Calculations with PBE in VASP are used to find the pressure at which GaN (zinc blende) has a lattice parameter a of 4.525 Å, within 0.002 Å. The set of permitted settings is limited to 0, 1.5, 3 and 4.5 GPa.

The first run, at 4.5 GPa, gives 4.512 Å. It is known that pressure usually shortens the lattice parameters. As the value so far is too low, 1.5 GPa is the appropriate next setting. It yields 4.536 Å.

The last two runs define a straight line that meets the target at about 2.9 GPa. The nearest possible setting, 3 GPa, yields 4.524 Å. This value is close enough to the target, and the search stops here.